# Exercise: finding a wanted substitution energy among fluorine-doped crystals that contain nitrogen

We are given 9 fluorine-doped crystals that contain nitrogen. We look for one whose substitution energy equals 1.14 eV to within 0.08 eV. Each candidate is calculated separately with r2SCAN in the unnamed plane-wave code. We already know the distance to the site's neighbours for every candidate from earlier calculations. They are collected in the following table.

```
candidate,crystal structure,defect,mean distance to neighbours (Å)
BN,wurtzite,"F-doped, cell of 72 atoms",1.8375
TaNO,P2_1/c,"F-doped, cell of 24 atoms",2.1830
Zr4Hf3N7,C2/m,"F-doped, cell of 28 atoms",2.4472
MgSiN2,Pna2_1,"F-doped, cell of 32 atoms",1.8741
HfWCN,P3m1,"F-doped, cell of 36 atoms",2.3430
NbMo2CN2,P3m1,"F-doped, cell of 24 atoms",2.3162
GaN,zinc blende,"F-doped, cell of 32 atoms",2.2393
Ti2CN,R-3m,"F-doped, cell of 28 atoms",2.3012
TiTaCN,R3m,"F-doped, cell of 28 atoms",2.4093
```

Earlier results give us a guide for fluorine-doped crystals that contain nitrogen. In them, the distance to the site's neighbours and the substitution energy mostly move in opposite directions. So a larger distance to the site's neighbours points to a lower substitution energy.

First we take F-doped HfWCN. Its substitution energy is −0.92 eV. Too low. Next comes F-doped TaNO, with a smaller distance to the site's neighbours of 2.1830 Å. It yields 0.68 eV. The result falls short of the target. The next candidate should have a smaller distance to the site's neighbours. We take F-doped MgSiN2, whose distance to the site's neighbours is 1.8741 Å, and obtain 1.11 eV. The result agrees with the target 1.14 eV within the tolerance. The search ends with this crystal after three runs.